At what pressure does the minimum optical phonon frequency of H2C6S2I2O (P-1) reach 46.33 cm⁻¹, to within 1.00 cm⁻¹? We answer this with calculations using r2SCAN+rVV10 in the unnamed code. The calculations can be carried out only at the following settings: 0, 2, 4 and 8 GPa.

At 0 GPa the calculation gives 36.31 cm⁻¹. With the first run made at a limit of the range and its value too low, settings on only one side are left for consideration. 4 GPa is selected next. The result is 51.32 cm⁻¹.

Drawing a straight line through the two most recent results, we expect the target near 2.7 GPa. We therefore run at 2 GPa, the closest setting to hand, and obtain 45.84 cm⁻¹. This is within the tolerance, so the search stops here.